Which of 12 crystals of space group F-43m has a density of 3.81 g/cm³, within 0.30 g/cm³? The density is calculated for one candidate at a time. The calculations use SCAN in GPAW 26.7.0.

The table lists the mean atomic mass of each candidate. These values are already known.

```
candidate  mean atomic mass (u)
Li2AlRh                   35.94
CsKNiF6                   38.30
TiSiO4                    23.32
TiAlIrRu                  92.03
AlCu2Au                   87.76
MgZrTlIr                 128.03
Li2GaPd                   47.51
SnSiO4                    35.13
Li2InRh                   57.90
Li2GaRh                   46.63
SiGeO4                    27.45
MgZrInIr                 105.64
```

For crystals of space group F-43m, earlier results link two properties. When the mean atomic mass is higher, the density is mostly higher. The search follows this trend.

The first calculation is for AlCu2Au. It gives a density of 10.79 g/cm³.

The result is above the target. A crystal with a lower mean atomic mass is needed. TiSiO4 has a mean atomic mass of 23.32 u, and it gives 1.88 g/cm³.

The last two results define a straight line. That line meets the target at a mean atomic mass near 37.28 u. So CsKNiF6 is next, at 38.30 u. It yields 3.83 g/cm³.

This is the crystal we were looking for.